### A search over the biaxial strain in the (111) plane for a target density in Cu3AsS4 (P-43m)

For Cu3AsS4 (P-43m), the task is to find the biaxial strain in the (111) plane at which the density comes to 4.43 g/cm³, give or take 0.01 g/cm³. The runs were done with PET-MAD-S 1.6 in UPET. One thing to be aware of is that the setting cannot be varied freely. Runs are possible at -2, -1, 0, +1 and +2 % and at no other values.

A first run at −2 % gives 4.60 g/cm³. The current result is too high, and stretching a crystal usually lowers its density. Putting those two together, the next setting to try was −1 %. It gave 4.55 g/cm³. A straight line through the last two runs reaches the target at about +1.4 %. The nearest setting available is +1 %, which gives 4.43 g/cm³. This is close enough to the target of 4.43 g/cm³, and the search ends after three runs.